## Searching among crystals of space group Cmcm for a chosen Debye temperature

Calculations with SevenNet-0, run in SevenNet 0.13.0, are used here to find which of 9 crystals of space group Cmcm has a Debye temperature of 170.90 K, within a tolerance of 8.00 K, testing one candidate at a time.

Earlier calculations already provide the volume per atom of each candidate, as listed below.

```
candidate    volume per atom (Å³)
MgHf2O5                     13.50
ThRbCuS3                    26.72
BaSO4                       17.65
Li2ZnGe                     17.02
ThNaCuS3                    22.94
Rh2W                        14.61
NaLiH4Cl2O2                 13.05
MgZr2O5                     13.94
Hf3Pt2Si3                   16.93
```

In earlier results for crystals of space group Cmcm, the volume per atom and the Debye temperature have mostly moved in opposite directions, so that a larger volume per atom meant a lower Debye temperature. The search follows this trend.

1. The calculation for MgHf2O5, the first candidate, gives 404.16 K.
2. The last result lies above the target, which calls for a larger volume per atom. The candidate ThRbCuS3, at 26.72 Å³, yields 173.30 K.

This is close enough to the target of 170.90 K, so this crystal is the one the search was looking for, found after two runs.